Here the search is over 13 films with (11-20) faces for a surface energy of 2.149 J/m², allowing 0.100 J/m². The calculations are done one at a time with SevenNet-0 in SevenNet. The mean nearest-neighbour distance values below come from earlier calculations, one for each candidate.

| candidate | crystal structure | film | mean nearest-neighbour distance (Å) |
|---|---|---|---|
| Al2Ga2InSb5(11-20) | R3m | 8.9 Å | 2.68 |
| CaZrSb2(11-20) | R-3m | 8.4 Å | 2.94 |
| CoRu(11-20) | R-3m | 3.9 Å | 2.25 |
| TiMoC2(11-20) | R-3m | 4.5 Å | 2.13 |
| Co3Ge2(11-20) | P-6m2 | 5.9 Å | 2.35 |
| AlGa3AsP3(11-20) | R3m | 5.8 Å | 2.36 |
| GaInSbAs(11-20) | R3m | 6.6 Å | 2.56 |
| Cu2TeSe(11-20) | P-6m2 | 10.1 Å | 2.49 |
| Zn5Te2Se2S(11-20) | R3m | 4.1 Å | 2.41 |
| BaPbS2(11-20) | R-3m | 4.3 Å | 2.75 |
| YGa2(11-20) | P6/mmm | 6.3 Å | 2.72 |
| Si4Ge2SnC3(11-20) | R3m | 7.0 Å | 2.06 |
| Ta2CS(11-20) | R-3m | 4.9 Å | 2.23 |

Among films with (11-20) faces, the earlier results show a trend: a larger mean nearest-neighbour distance mostly comes with a lower surface energy. This tells us where to look.

1. I started with Al2Ga2InSb5(11-20), whose surface energy comes out as 0.369 J/m².
2. The value is below the target. A crystal with a smaller mean nearest-neighbour distance is needed, so I took TiMoC2(11-20) (mean nearest-neighbour distance of 2.13 Å), and it gives 2.986 J/m².
3. A straight line through the last two results puts the target at a mean nearest-neighbour distance of about 2.31 Å. Of the remaining candidates, Co3Ge2(11-20) is closest, at 2.35 Å, and it gives 1.224 J/m².
4. Fitting a straight line to the last two results suggests a mean nearest-neighbour distance of about 2.23 Å. Among the remaining candidates, Ta2CS(11-20) (2.23 Å) is nearest, and it gives 1.495 J/m².

So the search stops here without a hit. From what we have computed and the rule we followed, the mean nearest-neighbour distance of the wanted crystal should lie between 2.13 Å and 2.23 Å. None of the remaining untried candidates lies there, and the nearest value we found was 1.495 J/m², for Ta2CS(11-20).